The task in this entry is to find, among 8 films that contain tellurium, one whose ionisation energy is 5.0 eV within 0.1 eV. Each candidate is calculated separately with r2SCAN+D4 in VASP. The structures used here had been relaxed beforehand with PBEsol, not with the method of the calculations themselves.

I list the band gap of each candidate as found in earlier calculations.

| candidate | crystal structure | film | band gap (eV) |
|---|---|---|---|
| LiTeH(110) | Pmc2_1 | 11.2 Å | 2.62 |
| HgTe(10-10) | wurtzite | 16.0 Å | 0.43 |
| Ag2Te(010) | P2_1/c | 6.6 Å | 0.66 |
| SrTe(110) | rock salt | 18.7 Å | 1.77 |
| CdTe(110) | zinc blende | 13.9 Å | 1.73 |
| TeO2(101) | P4_32_12 | 8.1 Å | 2.66 |
| MgZnTe2(11-20) | R3m | 8.8 Å | 2.67 |
| BiSb3Te4Se2(010) | Cm | 6.3 Å | 0.26 |

I choose candidates with the help of earlier results for films that contain tellurium: in these, the band gap and the ionisation energy mostly rise together, so a larger band gap points to a higher ionisation energy.

I start with MgZnTe2(11-20) and obtain 5.8 eV.

Too high. I therefore pick CdTe(110), whose band gap is smaller at 1.73 eV, and obtain 5.5 eV.

That is too high, so I turn to a crystal with a smaller band gap: HgTe(10-10), whose band gap is 0.43 eV. It gives 5.0 eV.

This is the crystal I was looking for.